The question here is at which strain along [001] under uniaxial stress the band gap of Mg3Al2N4 (C2/c) reaches 2.739 eV, within 0.010 eV. Calculations with PBE in VASP are used to answer it. Calculations are available only at the following settings: -3, -1.5, 0, +1.5 and +3 %.

The first run, at 0 %, gives 2.684 eV.

This is too low, and from one run alone we cannot tell which way to go. A second run at +1.5 % gives 2.616 eV.

Following a straight line through the previous two results leads to about -1.2 %, so the next run is at -1.5 %. It gives 2.742 eV.

Since this agrees with 2.739 eV within the tolerance, the search is complete after three runs.